Which biaxial strain in the (111) plane gives GaP (zinc blende) a volume per atom of 21.18 Å³, within 0.05 Å³? Calculations with optB88-vdW in CP2K settle this. The workflow accepts only -0.8, 0, +0.8 and +1.6 % as settings, so the answer has to come from this list.

We start at +0.8 % and get 21.32 Å³. With the value too high, we turn to 0 %, because stretching a crystal usually gives it more volume. This run gives 21.06 Å³. The search ends without a match. The neighbouring settings 0 % and +0.8 % bracket 21.18 Å³, yet both results miss the tolerance. 0 % comes closest at 21.06 Å³, and linear interpolation between the two puts the target at about +0.37 %.